We wish to know the pressure at which the volume per atom of InP (zinc blende) comes to 26.51 Å³, give or take 0.20 Å³. Calculations with r2SCAN, carried out in the unnamed code, will settle the question. It should be borne in mind that the computations are limited to -2, -1, 0, 0.9, 2.1, 4.5, 9, 15, 22.5 and 30 GPa.

The opening run is made at −1 GPa, and it returns 26.16 Å³.

It is known that pressure lowers the volume per atom. With the present result too low, that points us towards −2 GPa, and the calculation there gives 26.59 Å³. We are within the tolerance, so the search is complete.